Among 9 single layers, I looked for one with an ionisation energy of 4.182 eV (within 0.080 eV), calculating the candidates one after another with PBEsol in Quantum ESPRESSO. These calculations start from structures that had already been relaxed with LDA.

The candidates and their band gaps, as obtained in earlier calculations, are as follows:

| candidate | band gap (eV) |
|---|---|
| SnO | 3.023 |
| Cd2SeS | 0.410 |
| PbBr2 | 2.693 |
| GeS | 1.181 |
| PbIBr | 2.330 |
| Pb2SeS | 1.288 |
| Pb4I7Br | 2.448 |
| GeSe | 0.804 |
| PbI2 | 2.455 |

Among single layers, earlier results indicate that a larger band gap usually goes with a higher ionisation energy. That trend is used to guide the search.

For the first candidate, SnO, the calculated ionisation energy is 5.611 eV.

The result is too high, so a crystal whose band gap is smaller comes next. That is Pb2SeS (1.288 eV), which gives 4.303 eV.

A straight line through the last two results puts the target at a band gap of about 1.127 eV. Of the remaining candidates, GeS comes closest at 1.181 eV, and it gives 4.440 eV.

For GeS the value went the wrong way despite the rule of thumb, which shows that the band gap alone does not decide the outcome. Even so, the search goes on. As the result lies above the target, the search continues with GeSe, where the band gap is smaller at 0.804 eV, and obtains 4.170 eV.

That matches the target of 4.182 eV, and the search ends after four runs.